# How I found the biaxial strain in the (11-20) plane for a chosen strain normal to the plane in ZnS (P6_3mc)

Here the goal is a strain normal to the plane of 2.045 % for ZnS (P6_3mc), to within 0.300 %, by adjusting the biaxial strain in the (11-20) plane. I did the calculations with Stillinger-Weber in LAMMPS. Keep in mind that I can only compute at -2.4, -1.2, +1.2 and +2.4 %.

My first run was at −2.4 %, which gives 2.977 %.

The result so far is too high, and a crystal that is stretched in a plane usually gets thinner across it. That points to −1.2 %, and the run there gave 1.494 %.

The target of 2.045 % lies between the results for −2.4 % and −1.2 %, which are neighbouring settings, but neither result is within the tolerance. The closer one is −1.2 %, with 1.494 %. A straight line between the two results reaches the target at about −1.6 %.